This search looks for the biaxial strain in the (0001) plane that brings the in-plane stress of LaYAlGaO6 (R3) to -12.394 GPa. A deviation of up to 1.000 GPa is accepted. All runs use SevenNet-0+D3(BJ) in SevenNet. Calculations could be carried out at -3, -1.5, +1.5 and +3 % and at no other settings.

We begin at +3 %. The result is 10.928 GPa. The value obtained so far is too high. Since more stretching needs more tensile stress, the search moves to +1.5 %. This run gives 5.600 GPa. A linear estimate from the last two points puts the target near -3.6 %. We run at -3 %, the closest setting available. The result is -12.059 GPa. The result is within the tolerance. No further runs are needed.

The table below lists all runs described above, in the order in which they were made.

```
strain (%)  in-plane stress (GPa)
3                          10.928
1.5                         5.600
-3                        -12.059
```